The task was to find which of 8 crystals with the zinc-blende structure has a Debye temperature of 179 K, within 10 K. The Debye temperature was calculated for one candidate at a time with AM05 in SIESTA 5.4.2.

The mean atomic mass was known for each candidate in advance:

| candidate | mean atomic mass (u) |
|---|---|
| InAs | 94.87 |
| AlP | 28.98 |
| InP | 72.90 |
| GaP | 50.35 |
| BP | 20.89 |
| HgS | 116.33 |
| CuBr | 71.72 |
| InN | 64.41 |

For crystals with the zinc-blende structure, earlier results indicated that the Debye temperature was mostly lower where the mean atomic mass was higher. The search made use of this.

The initial candidate, GaP, yielded a Debye temperature of 439 K. To bring the value down, a higher mean atomic mass was needed. InP, at 72.90 u, was calculated and returned 296 K. Drawing a straight line through the last two points gave a mean atomic mass of about 91.35 u. InAs, with 94.87 u, was nearest among those left and yielded 238 K. With the result too high, the search moved to a higher mean atomic mass: HgS (116.33 u), which gave 183 K. The result met the target of 179 K within the tolerance, so this was the crystal being sought.